Finding a target substitution energy among point defects in crystals that contain oxygen

Goal: which of 9 point defects in crystals that contain oxygen has a substitution energy of -1.4 eV, within 0.3 eV? Substitution energy calculated one candidate at a time, with r2SCAN in the unnamed plane-wave code. Earlier calculations give the change in volume per atom of each candidate. They are listed below.

```
candidate	crystal structure	defect	change in volume (%)
LaAsO4	I4_1/a	Sn-doped, cell of 24 atoms	3.217
CaNi4O8	R-3m	F-doped, cell of 26 atoms	-0.339
Zr5Ga3O	P6_3/mcm	Hf-doped, cell of 36 atoms	-0.273
LiLa2FeO6	R-3	Ca-doped, cell of 40 atoms	-0.660
MnO	R-3m	Cl-doped, cell of 28 atoms	4.699
BaTiO3	R3m	Lu-doped, cell of 45 atoms	-0.960
Ba2In2O5	Ima2	Si-doped, cell of 36 atoms	-2.919
SiO2	P4_12_12	Se-doped, cell of 24 atoms	0.773
MgAl2O4	Imma	Zn-doped, cell of 28 atoms	1.768
```

We pick using a trend seen before in point defects in crystals that contain oxygen. Those with a larger change in volume per atom mostly have a higher substitution energy. The trend is not assumed beyond point defects in crystals that contain oxygen.

Run 1 is Lu-doped BaTiO3. Its substitution energy comes out at 0.2 eV. Over target, so smaller change in volume per atom next. Candidate Si-doped Ba2In2O5, change in volume per atom -2.919 %. Result: -1.6 eV. Si-doped Ba2In2O5: -1.6 eV. On target. Finished.